The mean nearest-neighbour distance of SrFeCO2 (P4/mmm) is to be brought to 2.061 Å, within 0.002 Å, by adjusting the strain along [001] under uniaxial stress. Each run is a SevenNet-0 calculation in SevenNet. Runs can be performed only at -4.5, -3, -1.5 and 0 %.

The initial run is made at 0 % and gives 2.068 Å.

The search has so far produced a value that is too high. Because stretching a crystal usually moves its atoms apart, it proceeds to -3 %, where the result is 2.045 Å.

From the last two runs, a linear estimate puts the target at about -0.9 %. At -1.5 %, the nearest setting to this, the result is 2.057 Å.

Settings -1.5 % and 0 %, which are neighbours, give results either side of 2.061 Å, and neither lies within the tolerance, so no setting is found. The closest result is that of -1.5 %, namely 2.057 Å. A straight-line estimate puts the target at about -1.0 %.